The goal is to find the strain along [010] under uniaxial stress at which the minimum direct gap of MoO3 (P2_1/m) comes to 2.56 eV, give or take 0.01 eV. The tool for this is PBE+D2, run in Quantum ESPRESSO 7.5. The atomic positions and cells come from an earlier relaxation with rev-vdW-DF2. The calculations could be run only at -0.5, 0, +0.5 and +1 %.

The first run, at 0 %, gives 2.64 eV.

That is too high. A single run does not show which way to go, so a second run follows at +1 %. It gives 2.56 eV. The value falls within the tolerance. With two runs, the search is complete.